I look for the strain along [0001] under uniaxial stress that gives KSrCO3F (P-6m2) a band gap of 4.14 eV, within 0.01 eV. Method: PBEsol, run in the unnamed plane-wave code. Runs are possible at 0, +1.5, +3 and +4.5 % only.

I start at 0 %. It gives 4.18 eV.

Since the first run sat at an extreme setting and gave too high a value, only one direction is left to search. The next run used +1.5 %. It gave 4.14 eV.

That is within the tolerance, so I stop here.